## Searching among films with (110) faces for a given electron affinity

In this exercise we look among 12 films with (110) faces for one with an electron affinity of 3.371 eV, within 0.100 eV. The electron affinity is calculated for one candidate at a time with PBE in GPAW. All calculations start from structures that were relaxed with PBEsol in a previous step. For every candidate the band gap is known from earlier calculations, and the table below summarises these values.

```
candidate     crystal structure                     film  band gap (eV)
K2SiF6(110)               Fm-3m                   11.5 Å            6.6
ZnTe(110)           zinc blende                   13.0 Å            1.8
AgCl(110)             rock salt                    9.6 Å            0.9
BeO(110)               P4_2/mnm                    4.9 Å            5.5
KBiS2(110)               P4/mmm                   11.8 Å            0.1
Li2GeO3(110)             Cmc2_1                   14.3 Å            3.5
Si3SO5(110)                   –   11 Å, S at the surface            3.3
MgSiN2(110)                   –  10 Å, Mg at the surface            2.7
SnC(110)            zinc blende          3.6 Å, H-capped            3.2
BC2N(110)                P222_1                    7.7 Å            0.7
SrS(110)                      –   8 Å, Sr at the surface            2.3
LiF(110)              rock salt                    9.9 Å            6.1
```

The choice of candidates is guided by earlier results for films with (110) faces, in which a larger band gap mostly comes with a smaller electron affinity.

1. Our first choice is AgCl(110). Its electron affinity is 4.510 eV.
2. Since we are above the target, the next candidate should have a larger band gap. We choose SnC(110), whose band gap is 3.2 eV, and get 1.694 eV.
3. A straight line through the last two results puts the target at a band gap of about 1.8 eV. Nearest remaining: ZnTe(110) (1.8 eV), which gives 3.321 eV.

This matches the target of 3.371 eV, so the search stops after three runs.